At which biaxial strain in the (10-10) plane does the c-axis lattice thermal conductivity at 300 K of AlN (wurtzite) come to 348.94 W/(m K), within 4.00 W/(m K)? Calculations with r2SCAN in VASP answer this. Only the settings -3.6, -2.4, -1.2 and 0 % are available for this search.

Starting at 0 %, the calculation gives 317.21 W/(m K). The opening run takes the outermost setting and falls short of the target. No setting lies further out, so the next candidate is -2.4 %. It gives 375.70 W/(m K). A linear estimate from the last two runs puts the target near -1.3 %. The run at -1.2 %, the closest setting available, gives 347.50 W/(m K). This lies within the tolerance, so the search stops here.